Tuning the distance to the site's neighbours of SiGe (C2/m) by share of Ge replaced by Sb

Target: distance to the site's neighbours of SiGe (C2/m) equal to 2.605 Å ± 0.004 Å, varying the share of Ge replaced by Sb. Method: r2SCAN, run in VASP. Runs can be performed at 0, 5.56, 8.33 and 16.67 %, and at no other setting.

The search begins at 5.56 %, where the value obtained is 2.593 Å. This is too low. A single run does not show the direction of change, so a second run is made at 8.33 %, giving 2.596 Å. A straight line through the last two runs reaches the target at about 16.6 %. The nearest available setting is 16.67 %, which gives 2.606 Å. With this result the target of 2.605 Å is reached within the tolerance, and the search stops.